# The strain along [010] under uniaxial stress at which Na3Cr3GeO8 (P2/m) reaches a target effective hole mass

The question here is which strain along [010] under uniaxial stress sets the effective hole mass of Na3Cr3GeO8 (P2/m) to 2.974 mₑ, within 0.001 mₑ, and we answer it with PBEsol calculations in VASP. Only the settings -2, -1, 0, +1 and +2 % are open to calculation.

A first calculation at 0 % gives 3.024 mₑ. To find the direction from a value that is too high, we add a run at +2 %, which yields 2.970 mₑ.

The target falls between the results for 0 % and +2 %. We calculate at +1 %, which lies in that interval, and obtain 2.973 mₑ. The result meets the target within the tolerance, and the search stops after three runs.